**Pressure and the lattice parameter a of Ta4WN4Cl4 (P3m1)**

We seek the pressure at which Ta4WN4Cl4 (P3m1) has a lattice parameter a of 3.0921 Å, within 0.0003 Å. The answer comes from vdW-DF-cx calculations in SIESTA 5.4.2. The available settings are 0, 2, 4 and 6 GPa. No others can be used.

We start at 0 GPa. The result is 3.1037 Å.

The current result is too high. Because pressure usually shortens the lattice parameters, the search turned to 4 GPa, which gave 3.0922 Å. This meets the target of 3.0921 Å within the tolerance. The search ends after two runs.